The aim here is to find the pressure that gives LaHO (Fddd) a minimum direct gap of 2.72 eV within 0.01 eV. All calculations were done with r2SCAN+SOC in the unnamed code. Only 0, 3, 6, 9 and 12 GPa can be used as settings.

I started at 12 GPa, which gives 2.49 eV. The value from the first run, taken at an end of the range, was too low. The settings left to try all lie on the same side of it. Of these, 9 GPa is next, with a result of 2.57 eV. A linear estimate from the last two points gives about 3.4 GPa, so I chose the nearest available setting, 3 GPa. This yields 2.71 eV. The value is within the tolerance, so the search was complete after three runs.

The following table gives the complete sequence of runs described above.

```
pressure (GPa)  minimum direct gap (eV)
12                                 2.49
9                                  2.57
3                                  2.71
```